I searched for the pressure that gave HfO2 (P4_2/nmc) a maximum zone-centre phonon frequency without LO shift of 666.41 cm⁻¹ within 4.00 cm⁻¹, calculating each setting with PBE in Quantum ESPRESSO 7.5. I was limited to runs at 0, 5, 10, 15 and 20 GPa, so no intermediate settings were tried.

The starting point was 0 GPa, and the run there gave 651.04 cm⁻¹. The result from the first run, made at an end setting, was too low. Because no setting existed past that end, the search could only continue in one direction, and 5 GPa gave 665.41 cm⁻¹. That matched the target of 666.41 cm⁻¹ within the tolerance, so I stopped.